**Search over biaxial strain in the (0001) plane for a target volume per atom in InGeTe3 (P-31m)**

At which biaxial strain in the (0001) plane does the volume per atom of InGeTe3 (P-31m) reach 32.37 Å³, within 0.03 Å³? Calculations with r2SCAN+rVV10 in VASP 6.6.1 answer this question. Only the following settings are available for the runs: -0.5, 0, +0.5 and +1 %.

The first run, at 0 %, gives 31.99 Å³. It is known that stretching a crystal usually gives it more volume. As the current value is too low, the next setting is +0.5 %, and it gives 32.18 Å³.

Drawing a straight line through the last two results puts the target near +1.00 %, so the next run is at +1 %. It gives 32.39 Å³. With this, the search is complete after three runs.